### Tuning the volume per atom of AlGa4As4P (R3m) by biaxial strain in the (0001) plane

I want to know at what biaxial strain in the (0001) plane the volume per atom of AlGa4As4P (R3m) comes to 22.58 Å³, within 0.05 Å³, and I determine this from SevenNet-0+D3(BJ) calculations run in SevenNet. Runs are available only at -2, -1, 0, +1 and +2 %.

A first calculation at 0 % yields 22.28 Å³. It is known that stretching a crystal usually gives it more volume. The value I have is too low, so I stepped to +2 % on the appropriate side and obtained 22.83 Å³. The straight line through the last two results meets the target at about +1.1 %. At +1 %, the closest setting, the result is 22.55 Å³. The result is within tolerance of the target, so no further runs are needed. Total: three runs.